Looking through crystals that contain lithium for a set effective hole mass

Which of 16 crystals that contain lithium has an effective hole mass of 1.853 mₑ, within 0.100 mₑ? The effective hole mass is calculated with PBEsol in GPAW 26.7.0, one candidate at a time. A separate method, PBE, was used to relax the structures first. Each candidate's band gap is already known from past calculations. The table gathers them in one place.

| candidate | band gap (eV) |
|---|---|
| Li8HfO6 (R-3) | 5.312 |
| Li2TiWO6 (R3) | 2.886 |
| Li2TaCo3O8 (R-3m) | 0.773 |
| KLi6BiO6 (R-3m) | 1.518 |
| CsRbLi4I6 (C2/m) | 3.439 |
| Ba2NaLiP2 (P-62m) | 0.742 |
| CsLiPb2Cl6 (P4/mmm) | 2.067 |
| LiSbS3 (R3c) | 0.459 |
| Li2Cu2SnS4 (I-42m) | 0.303 |
| Li2CuTeS3I (Cm) | 0.987 |
| LiNbS3 (R3c) | 0.794 |
| NaLiNbVS6 (R3) | 0.674 |
| Li2TaNbO6 (Amm2) | 3.328 |
| Li2TaNbS6 (R3) | 0.733 |
| LiZrTiBiO6 (Cm) | 2.981 |
| Li3PO4 (Pmn2_1) | 5.799 |

For crystals that contain lithium, the band gap and the effective hole mass tend to rise together. Earlier results show that a larger band gap mostly means a larger effective hole mass. The search follows that hint.

The first candidate is Ba2NaLiP2. Its effective hole mass comes out at 0.297 mₑ. This is below the target. A candidate with a larger band gap should help, and Li2TaNbO6 has one, at 3.328 eV. Its result is 3.228 mₑ. A straight line through the last two results puts the target at a band gap of about 2.115 eV. Of the candidates left, CsLiPb2Cl6 comes nearest, at 2.067 eV. It gives 0.223 mₑ. By a linear estimate, the target sits at a band gap of about 2.751 eV. The best match left is Li2TiWO6, whose band gap is 2.886 eV. The calculation gives 1.881 mₑ. It lies within the tolerance, so this is the crystal that was sought. The search took four runs.